Which of 11 crystals that contain tellurium has a mean nearest-neighbour distance of 2.5492 Å, within 0.0200 Å? The mean nearest-neighbour distance is calculated with optB88-vdW in VASP 6.6.1 for one candidate at a time. The mean atomic mass of each candidate is already known:

| candidate | mean atomic mass (u) |
|---|---|
| Al2TeSe (R3m) | 65.13 |
| AlInCu2Te4 (I-4) | 97.41 |
| WTeS (R3m) | 114.50 |
| In2TeSe (R3m) | 109.05 |
| SnBiSbTe4 (R3m) | 137.12 |
| ZnBeTe2 (Pmc2_1) | 82.40 |
| MgTe (P4_2/mnm) | 75.95 |
| Ga2TeSe (R3m) | 86.50 |
| GeBi2Te4 (R3m) | 143.00 |
| GeTe (R3m) | 100.11 |
| Sb2TeSe2 (R-3m) | 105.81 |

The choice relies on earlier results for crystals that contain tellurium: where the mean atomic mass is higher, the mean nearest-neighbour distance is mostly larger. Candidate 1, GeBi2Te4: mean nearest-neighbour distance 3.0519 Å. Above target. Ga2TeSe, whose mean atomic mass is lower at 86.50 u, gives 2.5333 Å. This is the crystal that was sought. The search ends.